# Search for the biaxial strain in the (010) plane that sets the volume per atom of TiNi (P2_1/m)

For TiNi (P2_1/m), the biaxial strain in the (010) plane is sought at which the volume per atom equals 13.1 Å³ to within 0.1 Å³. Each run uses PET-MAD-S 1.6 in UPET 0.3.1. The available settings are limited to -4.5, -3, -1.5 and 0 %.

We start at −3 %, which gives 13.3 Å³. It is known that stretching a crystal usually gives it more volume. With the value so far too high, the search moves to −4.5 %, which yields 13.1 Å³. The result lies within the tolerance, so the search stops here.